Exercise: screening crystals of space group P-6m2 for a target volume per atom

There are 11 candidates, all of them crystals of space group P-6m2. We want one with a volume per atom of 30.1 Å³, accurate to 0.6 Å³. The calculations use optB88-vdW, run in SIESTA 5.4.2.

We already have the mean atomic mass for each crystal. It is shown in the table.

```
candidate  mean atomic mass (u)
Ga2BiI                    118.8
VMoS4                      45.9
Ga2BiCl                    96.0
Zr3HfAlN3                  65.1
TaMoS4                     67.5
MgPb3                     161.5
La2BeP2Te                  79.4
Sc2GaP3                    42.1
Ga2BiBr                   107.1
InAg9Bi2                  125.3
Ti2SiGe                    49.1
```

Among crystals of space group P-6m2, a higher mean atomic mass mostly goes with a larger volume per atom. This is known from earlier results. It helps us choose the next candidate.

Step 1: calculate Sc2GaP3. The result is 19.0 Å³.

The result falls short of the target. The next candidate should have a higher mean atomic mass. We take Ga2BiCl, whose mean atomic mass is 96.0 u, and obtain 30.4 Å³.

This lies within the tolerance. The search therefore stops at this crystal.